This search goes through 12 crystals of space group Cm looking for a bulk modulus of 45 GPa (tolerance 9 GPa). Each candidate is calculated on its own, using MACE-MPA-0 in MACE 0.3.16. Earlier calculations give the mean nearest-neighbour distance for all candidates, collected in this table.

\begin{tabular}{lr}
\hline
candidate & mean nearest-neighbour distance (Å) \\
\hline
Pd3PtSi2Ge2 & 2.4751 \\
Al3Ga2As3P2 & 2.4098 \\
Al2GaInSbAs3 & 2.5207 \\
MgGa2In2CdO8 & 2.0346 \\
ZrNb2CrN4 & 2.1616 \\
Hg4Se3S & 2.6659 \\
Hf2Si2SO7 & 1.7516 \\
Zr2Hf4C3N3 & 2.2677 \\
Zn3CuO4 & 1.9873 \\
Nb3Si4Ge2C5 & 1.9766 \\
AlGa2BAs4 & 2.3097 \\
BaSr3I4O2 & 2.8152 \\
\hline
\end{tabular}

The choice is guided by earlier results for crystals of space group Cm, where a larger mean nearest-neighbour distance mostly came with a lower bulk modulus. Run 1 is Pd3PtSi2Ge2, and the bulk modulus comes out as 135 GPa. The last result is above the target, so the search moves to a larger mean nearest-neighbour distance. Hg4Se3S, with 2.6659 Å, gives 41 GPa. That settles it: this is the crystal we were looking for.